**Searching crystals of space group Pm for a given effective hole mass**

We have 8 crystals of space group Pm, and we want the one whose effective hole mass comes to 1.5 mₑ, give or take 0.1 mₑ. Each candidate gets its own PBEsol calculation in SIESTA 5.4.2. These calculations use structures that were relaxed with a different method, r2SCAN.

Earlier calculations give us the band gap of every candidate, as listed here:

<table>
<tr><th>candidate</th><th>band gap (eV)</th></tr>
<tr><td>CsRb3Pb4Br12</td><td>2.8</td></tr>
<tr><td>Ga3AlN4</td><td>2.5</td></tr>
<tr><td>Al6As5P</td><td>1.3</td></tr>
<tr><td>Al6Sb5P</td><td>0.6</td></tr>
<tr><td>Ta3VO10</td><td>1.4</td></tr>
<tr><td>Al6Sb4AsP</td><td>0.6</td></tr>
<tr><td>Zn3Cd3Te4SeS</td><td>0.3</td></tr>
<tr><td>Sc3AlN4</td><td>0.9</td></tr>
</table>

Earlier results for crystals of space group Pm show that those with a larger band gap mostly have a larger effective hole mass, and we use this to guide the choice. Starting with Al6Sb4AsP, the effective hole mass is 0.2 mₑ. With the value below the target, Ga3AlN4 is tried next for its larger band gap of 2.5 eV. The result is 0.6 mₑ. This is below the target. The next crystal is CsRb3Pb4Br12, whose band gap of 2.8 eV is larger. It gives 1.5 mₑ. This result is close enough to 1.5 mₑ, which makes it the crystal we were after.